Search among crystals of space group C2/m for a given effective electron mass

Among 9 crystals of space group C2/m, we look for one with an effective electron mass of 0.620 mₑ, to within 0.070 mₑ. Candidates are calculated one after another with optB88-vdW in SIESTA 5.4.2.

The following table lists the band gap of each candidate, known from earlier calculations.

| candidate | band gap (eV) |
|---|---|
| Zr2TiSiO8 | 1.462 |
| NaLi2Bi3S6 | 1.420 |
| TiO2 | 2.737 |
| AlIn2Cu3O6 | 0.531 |
| ZnCd2Cl6 | 3.601 |
| ZrO2 | 4.280 |
| Na2LiBi3S6 | 1.464 |
| Ta2CdO6 | 3.688 |
| InCu7O4 | 0.626 |

Among crystals of space group C2/m, a larger band gap has mostly gone with a larger effective electron mass in earlier results. The search uses this as a guide.

The search begins with ZnCd2Cl6, which gives 0.371 mₑ.

Since the value is below the target, we move to a larger band gap and take ZrO2, whose band gap is 4.280 eV. The result is 2.169 mₑ.

Fitting a straight line to the last two results gives a band gap of roughly 3.695 eV. Of those left, Ta2CdO6 (3.688 eV) is nearest, and its value is 0.896 mₑ.

The search ends without a match. From the results so far and the rule that guided the search, the wanted crystal should have a band gap between 3.601 eV and 3.688 eV, but none of the untried candidates falls in that interval. The closest result was that of ZnCd2Cl6, at 0.371 mₑ.